Finding the biaxial strain in the (001) plane at which SiGe2Sn (C2/m) reaches a target volume per atom

For SiGe2Sn (C2/m), the biaxial strain in the (001) plane is varied until the volume per atom comes to 26.0 Å³, within 0.1 Å³. The calculations use PBE in Quantum ESPRESSO 7.5. The choice of setting is restricted to -2, -1, 0, +1 and +2 %.

The search begins at 0 %, which gives 25.7 Å³.
The result so far is too low, and stretching a crystal usually gives it more volume. This points to +1 %. Result: 26.0 Å³.
That meets the target of 26.0 Å³. Search complete.